Which thickness of a film with (110) faces gives Li (bcc) a work function of 3.35 eV, within 0.01 eV? Calculations with PBEsol, carried out in the unnamed code, settle this. Calculations are available only at 4.9, 7.3, 9.7 and 12.1 Å.

The first setting tried is 9.7 Å. It gives 3.32 eV. The result lies below the target. A single run gives no direction, so the next run is at 12.1 Å. This yields 3.27 eV. The last change took the value further from the target. The setting is moved to the other side, to 4.9 Å. The result is 3.40 eV. The results at 4.9 Å and 9.7 Å bracket the target. A run at 7.3 Å, which lies between them, gives 3.35 eV. This lies within the tolerance of the target, and the search ends.